For ZrH (P4_2/mmc), the pressure giving a maximum zone-centre phonon frequency without LO shift of 1389.40 cm⁻¹, with a tolerance of 8.00 cm⁻¹, was searched for. The calculations were carried out at the LDA level using CP2K. Runs are available at 0, 3, 6 and 12 GPa only.

At 0 GPa, a value of 1374.21 cm⁻¹ was obtained in the first run. A value below the target was obtained in the first run, which used a setting at one end of the range. The search is therefore continued on the one remaining side, with 6 GPa. The result is 1453.05 cm⁻¹.

Since the target is bracketed by the runs at 0 GPa and 6 GPa, 3 GPa was chosen as an intermediate setting. It yielded 1414.75 cm⁻¹. Between 0 GPa and 3 GPa, which are neighbours among the available settings, the target of 1389.40 cm⁻¹ is passed, but neither of their results falls within the tolerance. The result closest to the target is that of 0 GPa, with 1374.21 cm⁻¹. By a straight line between the two results, the target would be reached at about 1.1 GPa.

The runs are summarized below in chronological order.

\begin{tabular}{lr}
\hline
pressure (GPa) & max. phonon at Γ, no LO shift (cm⁻¹) \\
\hline
0 & 1374.21 \\
6 & 1453.05 \\
3 & 1414.75 \\
\hline
\end{tabular}